This section searches 12 point defects in crystals that contain nitrogen for a substitution energy of 3.05 eV, within 0.20 eV. Each candidate is calculated in turn with PBEsol in Quantum ESPRESSO.

The change in volume per atom of each candidate is known from earlier calculations. The table lists these values.

| candidate | crystal structure | defect | change in volume (%) |
|---|---|---|---|
| Ba3NaN | P6_3/mmc | O-doped, cell of 30 atoms | −0.544 |
| ZrTiN2 | P-6m2 | W-doped, cell of 36 atoms | −1.067 |
| ScAlN2 | P-3m1 | Ga-doped, cell of 48 atoms | 0.480 |
| YSc4GaN6 | P2/m | Si-doped, cell of 24 atoms | 8.495 |
| AlGaAsN | P3m1 | C-doped, cell of 36 atoms | −0.298 |
| Hf4N3 | R3m | Nb-doped, cell of 28 atoms | −0.752 |
| ZrTiTaN3 | P3m1 | V-doped, cell of 24 atoms | −1.344 |
| Zr5HfN6 | Pmmm | P-doped, cell of 24 atoms | 4.300 |
| ScGa2InN4 | Pm | S-doped, cell of 32 atoms | 4.201 |
| ZrHfN2 | P4/mmm | Se-doped, cell of 32 atoms | 4.301 |
| HfTiN2 | P4/mmm | H-doped, +2% biaxial strain in the (001) plane, cell of 32 atoms | −0.021 |
| TaMoCN | R3m | Ge-doped, cell of 28 atoms | 4.324 |

Among point defects in crystals that contain nitrogen, a larger change in volume per atom mostly goes with a higher substitution energy. The search uses this to pick candidates.

The search starts with C-doped AlGaAsN. The result is 1.29 eV. This is below the target. The next crystal is Ga-doped ScAlN2, whose change in volume per atom of 0.480 % is larger. It gives 2.30 eV. The target is higher than this. A larger change in volume per atom is needed. P-doped Zr5HfN6, with 4.300 %, yields 3.18 eV. The result matches the target of 3.05 eV within the tolerance. The search ends with this crystal.